Choosing among crystals of space group Pmma that contain oxygen by their band gaps

We search 10 crystals of space group Pmma that contain oxygen for a band gap of 3.378 eV, allowing 0.100 eV. The candidates are calculated one after another with PBE, using GPAW. The table below lists the formation energy of every candidate, taken from earlier calculations.

| candidate | formation energy (eV/atom) |
|---|---|
| TaWO5 | -2.32 |
| KLaZr2O6 | -3.22 |
| WGeO5 | -1.68 |
| BaSrZr2O6 | -3.27 |
| ZnCdGeO4 | -1.34 |
| TiWO5 | -2.36 |
| RuWO5 | -1.56 |
| Sr2ZrHfO6 | -3.31 |
| HfTiW2O8 | -2.42 |
| CaPbO2 | -1.89 |

The choice is guided by earlier results for crystals of space group Pmma that contain oxygen, in which a higher formation energy mostly comes with a smaller band gap.

For the first candidate, RuWO5, the calculation gives 0.000 eV. Too low. A lower formation energy should help, so the next candidate is KLaZr2O6, with a formation energy of -3.22 eV/atom. It gives 3.393 eV. This crystal meets the target of 3.378 eV within the tolerance, so it is the one we wanted.